## Which of the crystals that contain indium has the wanted band gap

The question is which of 10 crystals that contain indium has a band gap of 1.07 eV, within 0.06 eV. The band gap is calculated with r2SCAN in VASP, one candidate at a time.

For each candidate, the table gives the mean atomic mass, which is known in advance.

```
candidate,structure,mean atomic mass (u)
ScIn5N6,P31m,59
In3W,Fm-3m,132
AlInAg2Se4,I-4,84
LuInCo2,Pmma,102
Al5In3Sb8,P3m1,91
GaIn3Tl4C6,Pm,93
SrCaInPd2,Cc,91
In4Ni5Sn,Cm,87
MgIn2Se4,I-42m,81
Ga2InP3,Cm,58
```

The choice is guided by earlier results for crystals that contain indium, in which the band gap mostly falls as the mean atomic mass rises.

First to be calculated is Al5In3Sb8, which comes out at 0.67 eV. Since the result lies below the target, the next candidate should have a lower mean atomic mass. The crystal MgIn2Se4, with 81 u, gives 1.54 eV. A straight line through the last two results puts the target at a mean atomic mass of about 86 u. Of the candidates left, In4Ni5Sn comes nearest, at 87 u, and gives 0.00 eV. The last two results, taken on a straight line, point to a mean atomic mass of about 83 u, so AlInAg2Se4 is chosen, whose mean atomic mass of 84 u is closest among those left. It gives 1.03 eV. The result lies within the allowed deviation from the target, and this crystal ends the search.